## Finding the pressure at which MgAlInO4 (R3m) has the wanted volume per atom

Using MACE-MPA-0 in MACE 0.3.16, we search for the pressure that brings the volume per atom of MgAlInO4 (R3m) to 11.235 Å³, accepting any result within 0.020 Å³. Only the settings 0, 1.5, 3 and 4.5 GPa are available for runs.

At 0 GPa, the starting point, the result is 11.540 Å³. Our current value was too high. Physics helps here: pressure lowers the volume per atom. That fixes the side of the next setting, 3 GPa, and the run there gave 11.326 Å³.

A linear estimate from the two most recent runs gives about 4.3 GPa. The nearest available setting is 4.5 GPa, which yields 11.227 Å³. That result falls inside the tolerance, and the search ends after three runs.